# The density of crystals that contain indium: locating a chosen value

To find which of 14 crystals that contain indium reaches a density of 5.00 g/cm³ within 0.20 g/cm³, calculations with r2SCAN in GPAW are made candidate by candidate. The following table gives the known mean atomic mass of each candidate.

```
candidate          mean atomic mass (u)
LiInPtSn (F-43m)                 108.89
GaInAs2 (R3m)                     83.60
Al3InP3N (Pmm2)                   37.84
Al3In3As5P (P3m1)                 69.25
AlInP2 (R3m)                      50.94
La2In8Ir (P4/mmm)                126.24
In3Ni2Ag (Cmmm)                   94.95
Y2Sc2AlInN6 (Cm)                  41.13
AlInAsP (Pmn2_1)                  61.92
In6SbAs5 (P3m1)                   98.77
AlIn2SbAs2 (P3m1)                 88.04
In4NiCu7 (P-3m1)                  80.23
In6AsP5 (C222)                    76.56
AlInAs2 (P3m1)                    72.91
```

For crystals that contain indium, earlier results indicate that the density is mostly higher where the mean atomic mass is higher. The search uses this as a guide. The first candidate is LiInPtSn, and its density comes out as 9.98 g/cm³. Next, because the value is too high, comes AlInP2, whose mean atomic mass of 50.94 u is lower. Its result is 3.67 g/cm³. Linear estimation from the last two results suggests a mean atomic mass of about 63.15 u. Nearest among those left is AlInAsP, with 61.92 u, which gives 4.25 g/cm³. Taking a straight line through the last two results, a mean atomic mass of about 76.12 u should meet the target. This makes In6AsP5, at 76.56 u, the next choice, and it gives 4.87 g/cm³. The crystal thus meets the target within the tolerance, and the search ended.